The volume per atom of Al2GaP3 (I-4m2) as a function of strain along [001] under uniaxial stress, with a search for a target value

At which strain along [001] under uniaxial stress does the volume per atom of Al2GaP3 (I-4m2) reach 20.459 Å³, within 0.008 Å³? I answer this with PBEsol calculations in VASP 6.6.1. Only the settings -0.8, 0, +0.8 and +1.6 % can be calculated here.

The first run, at 0 %, gives 20.351 Å³. Because stretching a crystal usually gives it more volume and the current value is too low, the next setting to try is +1.6 %. It gives 20.463 Å³. With this, the search is done. The result is within the tolerance, and it took two runs. Between the runs, interpolation gives about +1.543 % for exactly 20.459 Å³.